To find which of 12 crystals of space group C2/m that contain oxygen reaches a bulk modulus of 153.92 GPa within 4.00 GPa, calculations with SevenNet-0 in SevenNet 0.13.0 are made candidate by candidate. Earlier calculations provide the formation energy for every candidate, as collected in the following table.

\begin{tabular}{lr}
\hline
candidate & formation energy (eV/atom) \\
\hline
GeO2 & -1.6271 \\
LaLuCu2O4 & -2.4018 \\
Bi4SbIO4 & -0.8369 \\
Bi4PBrO4 & -0.9260 \\
Al4GeO8 & -2.7360 \\
Al4SnO8 & -2.7120 \\
In4SiO8 & -1.7049 \\
HfTaRu2O8 & -2.0912 \\
Al4SiO8 & -2.9451 \\
Sr2ZrRuO6 & -2.5341 \\
Sr4IrRuO8 & -2.0367 \\
YScSi2O7 & -3.2342 \\
\hline
\end{tabular}

Among crystals of space group C2/m that contain oxygen, a higher formation energy has mostly gone with a lower bulk modulus in earlier results, and this guides the search.

To begin with, Bi4SbIO4 is calculated and yields 32.85 GPa.

Since the result is too low, the next candidate has a lower formation energy. This is Sr2ZrRuO6, at -2.5341 eV/atom, and it gives 153.96 GPa.

Since this is within the tolerance of the target value, this crystal is the one that was looked for, found after two runs.